Which of these 9 crystals of space group P4mm has a formation energy of -0.13 eV/atom, within 0.02 eV/atom? We find out by running PBEsol in SIESTA on one candidate at a time. The mean atomic mass is known for each crystal, and we list it below:

| candidate | mean atomic mass (u) |
|---|---|
| Na2Cu2TeSe | 63.27 |
| Fe4AsP | 54.88 |
| HfTiZnPd | 99.54 |
| Fe2Ni3Pt3 | 109.13 |
| TaNbW2 | 160.38 |
| Li2Cu2TeSe | 57.92 |
| K2Cu2TeSe | 68.64 |
| Rb2Cu2TeSe | 84.10 |
| TaAlCuAg | 94.84 |

Among crystals of space group P4mm, a higher mean atomic mass mostly goes with a higher formation energy, judging by earlier results. That guides our choice here. We begin with Fe4AsP and get -0.25 eV/atom. Too low. We move to a higher mean atomic mass and take K2Cu2TeSe, whose mean atomic mass is 68.64 u. It gives -0.54 eV/atom. The result for K2Cu2TeSe moves away from the target, against the rule of thumb, so mean atomic mass is not all that matters. We keep searching. Since we're below the target, we try Fe2Ni3Pt3, with its higher mean atomic mass of 109.13 u. It gives -0.13 eV/atom. So this is the crystal we are looking for, and we stop after three runs.